Runs with PBE+D3 in SIESTA are used to find the pressure at which MgZnPI (P3m1) reaches a volume per atom of 28.451 Å³. A deviation of up to 0.300 Å³ is accepted. Calculations are available only at 0, 2, 4 and 8 GPa.

At 4 GPa, the first run gives 25.523 Å³. A result that is too low calls for a change of setting. The change is chosen because pressure lowers the volume per atom. 0 GPa is taken next. It yields 28.394 Å³. This is within the tolerance. The search ends here.